This section searches for the biaxial strain in the (010) plane that gives TaVO5 (Pmn2_1) a band gap of 1.996 eV, with a tolerance of 0.010 eV. All runs use r2SCAN+D3(BJ), as implemented in the unnamed plane-wave code. The available settings are limited to -0.8, 0, +0.8 and +1.6 %.

At 0 %, the first run yields 2.032 eV.

The value is above the target. Since a single run gives no direction, a second run follows at +0.8 %, with 1.974 eV. The results for 0 % and +0.8 %, two neighbouring settings, lie on either side of 1.996 eV and both miss the tolerance. The best available setting is +0.8 %, giving 1.974 eV. By linear interpolation, the target corresponds to approximately +0.50 %.